Search over biaxial strain in the (111) plane for the target volume per atom of ZrNi5 (F-43m)

We looked for the biaxial strain in the (111) plane at which the volume per atom of ZrNi5 (F-43m) comes to 11.93 Å³, allowing a tolerance of 0.02 Å³. Each run used EAM in LAMMPS. Calculations are available only at the following settings: -2.4, -1.6, -0.8 and 0 %.

At 0 %, the starting point, the result is 12.15 Å³. The value so far is too high. Since stretching a crystal usually gives it more volume, the next setting to try is -0.8 %, which gives 12.04 Å³. A straight line through the last two runs reaches the target at about -1.60 %. The nearest available setting is -1.6 %, which gives 11.93 Å³. The search is finished: the result lies within the tolerance, reached in three runs.